Searching among crystals that contain caesium for a crystal with a chosen effective electron mass

Calculations at the r2SCAN level in VASP are used here to find, one by one, which of 10 crystals that contain caesium has an effective electron mass of 0.52 mₑ, within 0.02 mₑ. From earlier calculations, minimum direct gap is already known for each candidate:

| candidate | minimum direct gap (eV) |
|---|---|
| CsBaH3 (cubic perovskite) | 2.55 |
| CsSnF3 (R3c) | 4.17 |
| CsI (CsCl type) | 4.58 |
| Cs2TaNbO6 (Fm-3m) | 1.94 |
| CsAlC2O6 (R-3) | 5.46 |
| CsMgBi (P4/nmm) | 1.06 |
| CsO (Immm) | 2.20 |
| CsLaSe2 (R-3m) | 2.83 |
| CsCdAs3O6 (R3) | 3.20 |
| Cs2K3NaTeO2 (P-4m2) | 0.40 |

Guiding the choice is a rule from earlier results for crystals that contain caesium: a larger minimum direct gap mostly comes with a larger effective electron mass.

The search begins with CsCdAs3O6, which gives 0.90 mₑ. Since the result is above the target, Cs2K3NaTeO2 is chosen next for its smaller minimum direct gap of 0.40 eV. Its result is 0.42 mₑ. Next, CsMgBi is chosen, since its minimum direct gap of 1.06 eV lies nearest to the 0.98 eV given by a straight line through the last two results. It gives 0.12 mₑ. This moved away from the target. Clearly minimum direct gap is not the only factor, as CsMgBi shows, and the search continues. Since the result is too low, CsLaSe2 is chosen next for its larger minimum direct gap of 2.83 eV, and it gives 0.57 mₑ. Joining the last two results by a straight line gives a minimum direct gap of about 2.63 eV. CsBaH3, with 2.55 eV, is nearest among those left and yields 0.51 mₑ. With this result the crystal that was looked for has been found.